Crystals that contain aluminium with a desired effective electron mass

PBE calculations in GPAW 26.7.0, one candidate at a time, are used to find which of 10 crystals that contain aluminium reaches an effective electron mass of 0.299 mₑ within 0.020 mₑ. The minimum direct gap of each candidate is known from earlier calculations, as listed below.

| candidate | structure | minimum direct gap (eV) |
|---|---|---|
| Al4BiSb3 | P-4m2 | 0.79 |
| Al2GaN3 | I4/mmm | 3.13 |
| Al3SbAs2 | Imm2 | 1.17 |
| Al3Ga4As7 | Cm | 0.80 |
| AlH3 | R-3c | 2.37 |
| Al4SbAs3 | Cm | 0.97 |
| AlGa2As2P | P3m1 | 0.82 |
| BaTiAl2O6 | P4/mmm | 0.84 |
| Ba2Al4AsP3 | P2_1 | 1.12 |
| Al3InO6 | R3 | 3.60 |

The choice is guided by earlier results for crystals that contain aluminium: those with a larger minimum direct gap mostly have a larger effective electron mass. Al3InO6 is tried first, with an effective electron mass of 0.344 mₑ. Too high. A smaller minimum direct gap is needed, so Al2GaN3 (minimum direct gap 3.13 eV) is calculated, giving 0.447 mₑ. The step to Al2GaN3 went the wrong way, showing that the minimum direct gap is not all that counts. We continue. Since the value lies above the target, we turn to AlH3, whose minimum direct gap is smaller at 2.37 eV. It gives 0.311 mₑ. This crystal is the one sought, and the search ends.